Our goal is an ionisation energy of 4.3 eV, within 0.1 eV, and the candidates are 11 films with (100) faces. Each is calculated separately with PBEsol using GPAW.

From earlier calculations, we know the band gap of each candidate. The values are collected in the table below.

```
candidate        crystal structure                    film  band gap (eV)
MgGeO3(100)                   Pnma                  10.3 Å          2.106
BaBiBrO2(100)                 I4mm                   8.1 Å          2.066
Hf2Ti2SeO7(100)                  –  8 Å, Se at the surface          2.590
PbCl2(100)                    Pnma                  11.3 Å          2.846
K5Br2Cl3(100)                 Immm                   4.5 Å          4.433
K2HgO2(100)                 I4/mmm                   5.8 Å          0.582
Ga2In3Sb5(100)                  C2                  10.1 Å          0.788
SiGe3(100)                   P-4m2        13.9 Å, H-capped          0.755
AlB2N3(100)                  I-4m2                   5.4 Å          1.931
Al2BSbAs2(100)                Imm2                   3.9 Å          1.542
SiGe2(100)                    C2/m        17.8 Å, H-capped          0.728
```

Since earlier results for films with (100) faces show that a larger band gap mostly goes with a higher ionisation energy, the band gap of each candidate serves as a guide in choosing which one to try.

The search begins with K2HgO2(100), which yields 3.1 eV. Since the value lies below the target, we turn to a crystal with a larger band gap, namely AlB2N3(100) with 1.931 eV, and obtain 5.6 eV. From the last two points, a straight line reaches the target at a band gap of about 1.230 eV. We therefore calculate Al2BSbAs2(100), whose band gap of 1.542 eV is closest, and obtain 5.4 eV. Since the value lies above the target, we turn to a crystal with a smaller band gap, namely SiGe2(100) with 0.728 eV, and obtain 4.3 eV. With that, the search is over, since this crystal matches the target within the tolerance after four runs.